Question: at which pressure does the lattice parameter c of ZrO2 (P4_2/nmc) reach 5.110 Å, within 0.010 Å? Calculations with PBEsol in VASP are used to find out. Calculations are limited to 0, 5, 10, 15 and 20 GPa.

Starting at 10 GPa, the calculation gives 5.064 Å.

So far the value is too low. Known from physics: pressure usually shortens the lattice parameters. Next run uses 0 GPa and gives 5.176 Å.

On a linear estimate the target lies at about 5.9 GPa. The closest setting that can be run is 5 GPa: 5.115 Å.

That is within the tolerance of the target, so the search stops here.